**A search for a target lattice parameter a of K2ScTlBr6 (Fm-3m) by adjusting the pressure**

For K2ScTlBr6 (Fm-3m), the pressure is varied until the lattice parameter a reaches 11.0514 Å within 0.0400 Å, with each run calculated by PBEsol in GPAW. At settings other than 0, 2, 4 and 8 GPa, no runs could be done.

We start at 0 GPa, which gives 11.3810 Å.

Up to this point the value was too high. It is known that pressure usually shortens the lattice parameters, so the search moved to 4 GPa and obtained 10.8438 Å.

A linear estimate based on the last two runs points to about 2.5 GPa. We therefore run at 2 GPa, the closest available setting, and obtain 11.0628 Å.

The result lies close enough to 11.0514 Å to count as a match, and the search stopped here.